The question is which of 14 crystals that contain lead has a minimum direct gap of 2.04 eV, within 0.10 eV. The minimum direct gap was calculated for one candidate at a time, with r2SCAN in GPAW 26.7.0.

Each candidate's mean atomic mass, which was available beforehand, is given below.

```
candidate	structure	mean atomic mass (u)
Sr2PbO4	Pbam	63.8
Zn4Cd2SnPbTe8	Pm	114.6
CdPb2SeS2	I4/mmm	111.7
Pb2Sb2Te3S2	Cm	122.8
Sr2SnPbO6	Fm-3m	59.7
ZrTi2Pb3O9	Cm	63.5
CsPbIBr2	P4/mmm	125.4
CaZr2PbO6	P4/mmm	52.6
CdPb2Te3	P-3m1	151.6
Ca4SnPbO8	P2/m	43.9
MgPb2Se3	P-3m1	112.6
CsPbHCO3	P-6m2	57.3
ZnSn2PbO6	R3	60.6
MgPbSe2	R-3m	97.4
```

For crystals that contain lead, previous results indicate that the mean atomic mass and the minimum direct gap tend to move in opposite directions: where the mean atomic mass is higher, the minimum direct gap is mostly smaller. This informs the order of candidates.

The first candidate is CaZr2PbO6, with a calculated minimum direct gap of 3.39 eV.

That is too high, so the next candidate should have a higher mean atomic mass: CdPb2SeS2, at 111.7 u. It gave 1.23 eV.

A linear estimate from the last two points places the target near a mean atomic mass of 89.5 u. The closest remaining candidate is MgPbSe2, at 97.4 u, which yielded 1.40 eV.

That is too low, so the next candidate should have a lower mean atomic mass: Sr2PbO4, at 63.8 u. It gave 2.05 eV.

This crystal is accordingly the one that was being looked for, and no further candidates need to be examined.